We look for a crystal among 8 crystals of space group Cmmm that contain nitrogen with a bulk modulus of 279.82 GPa. A result within 4.00 GPa counts. Each candidate is calculated on its own with PET-MAD-S 1.6 in UPET 0.3.1.

Earlier calculations give the formation energy for each candidate. They are listed in the table below.

```
candidate  formation energy (eV/atom)
Nb4CN3                        −1.0837
Nb2V2CN3                      −1.0339
Sc5InN6                       −1.8361
NbNF                          −1.6760
Ti2Nb2CN3                     −1.4224
YSc5N6                        −2.1418
ZrTi2NbN4                     −1.7353
HfTa2NbN4                     −1.2627
```

Earlier results for crystals of space group Cmmm that contain nitrogen show a trend. Those with a higher formation energy mostly have a higher bulk modulus. I used this to choose the next candidate.

First we calculate NbNF. It gives 187.01 GPa. Since the result is too low, we look for a higher formation energy. Nb2V2CN3 has −1.0339 eV/atom. Its result is 281.20 GPa. This result is within the tolerance, so the search is over. This is the crystal we wanted.